I tried to identify which of 11 films that contain sodium has a work function matching 2.966 eV within 0.050 eV. For this I ran PBE calculations in GPAW, one candidate at a time.

The table below lists the mean nearest-neighbour distance of each candidate, taken from earlier calculations.

```
candidate        crystal structure                    film  mean nearest-neighbour distance (Å)
Na4PdPtAs4(100)               C2/m                  13.6 Å                               2.7239
Na6PbO5(100)                  I4mm                   3.9 Å                               2.1602
Na3Ga2Hg(001)                    –  8 Å, Ga at the surface                               2.9452
Na2Au3(100)                   Immm                   9.5 Å                               2.8418
NaCrSe2(11-20)                R-3m                   3.8 Å                               2.5418
NaCdAu2Ge2(100)               Imm2                   4.3 Å                               2.6496
NaYInAg(110)                  P4mm                  10.3 Å                               3.0496
NaTl(110)                CsCl type                  10.9 Å                               3.3559
Na3HgPb2(001)                    –  8 Å, Pb at the surface                               3.1192
NaHg(001)                        –  8 Å, Hg at the surface                               3.1364
NaNbS2(10-10)             P6_3/mmc                  11.8 Å                               2.5497
```

My choice was guided by a trend in earlier results for films that contain sodium: those with a larger mean nearest-neighbour distance mostly have a smaller work function.

For NaYInAg(110), the first candidate, I got a work function of 3.190 eV.

The value was too high. I therefore picked NaHg(001), with a larger mean nearest-neighbour distance of 3.1364 Å, and got 2.958 eV.

This crystal matches the target of 2.966 eV within the tolerance, which ended my search.